We search 9 crystals of four elements for a crystal with a minimum direct gap of 4.0 eV, accepting deviations up to 0.1 eV. Each candidate is calculated separately with HSE06@PBE in GPAW. The geometries entering the calculations had been obtained earlier by relaxation with PBE.

The table below gives the known mean atomic mass of all candidates.

| candidate | structure | mean atomic mass (u) |
|---|---|---|
| Na2ZrWCl6 | P-3m1 | 53.37 |
| SiGePbS6 | P2 | 55.59 |
| Cs2SnICl5 | I4mm | 76.52 |
| Cs2CdHgCl6 | Fm-3m | 79.15 |
| Ge2SnTeSe2 | P3m1 | 91.59 |
| K2TaNbO6 | Pmm2 | 44.80 |
| Y3SiBrN4 | P-43m | 47.86 |
| InSbTeS2 | Imm2 | 85.66 |
| Ca2TaBiO6 | I4/m | 56.61 |

The choice of candidate follows a trend seen in earlier results for crystals of four elements: where the mean atomic mass is higher, the minimum direct gap is mostly smaller.

1. For Ca2TaBiO6, with which the search opens, the result is 3.7 eV.
2. Since the result lies below the target, we turn to a crystal with a lower mean atomic mass, namely SiGePbS6 at 55.59 u. It gives 1.0 eV.
3. The calculation for SiGePbS6 does not follow the rule of thumb and leaves the value further from the target. The mean atomic mass is therefore not the sole factor, and the search continues. Since the result lies below the target, we turn to a crystal with a lower mean atomic mass, namely K2TaNbO6 at 44.80 u. It gives 4.0 eV.

This crystal thus meets the target within the tolerance, which concludes the search after three runs.